The task is to find, among 12 crystals that contain hafnium, one whose band gap equals 4.553 eV to within 0.200 eV. Candidates are calculated one after another with PBEsol, using VASP. Previous calculations have established the mean nearest-neighbour distance of all the candidates, which are summarised in the table below.

```
candidate,structure,mean nearest-neighbour distance (Å)
ZrHf3O8,I-42m,2.059
Zr2HfTiSi4,Pmm2,2.652
Zr2HfPb3O9,Cmmm,2.181
Hf3GeO8,Immm,1.974
Zr3HfS8,P4/mmm,2.671
ZrHfO4,Pmmm,2.082
ZrHf2N2,R3m,2.254
BaHfSb2,I4/mmm,3.120
Hf2GeSnO8,P2/m,1.993
HfTaW2O8,P-1,1.996
Zr2HfMoO8,Pmm2,2.097
HfSi2GeO8,C2,1.662
```

In crystals that contain hafnium, as earlier calculations show, a larger mean nearest-neighbour distance mostly coincides with a smaller band gap. The search takes this tendency as its guide.

For HfTaW2O8, the first crystal examined, the result is 0.000 eV.

Since the value is too low, the next candidate should have a smaller mean nearest-neighbour distance. HfSi2GeO8, with 1.662 Å, gives 4.539 eV.

This is the crystal the search was meant to find, and it took two runs to reach it.